Goal: find the pressure at which the band gap of ZnS (wurtzite) reaches 2.798 eV, within 0.030 eV. Calculations with PBEsol in GPAW answer this. Possible settings: 0, 4, 8 and 16 GPa only.

Run one is at 0 GPa and gives 2.155 eV. Since the first run was at the end of the range and already came out too low, the search can move in one direction only. 4 GPa gives 2.355 eV.

Drawing a straight line through the last two results puts the target near 12.9 GPa. Next run at 16 GPa, the nearest available, gives 2.796 eV. This is within the tolerance, so the search ends.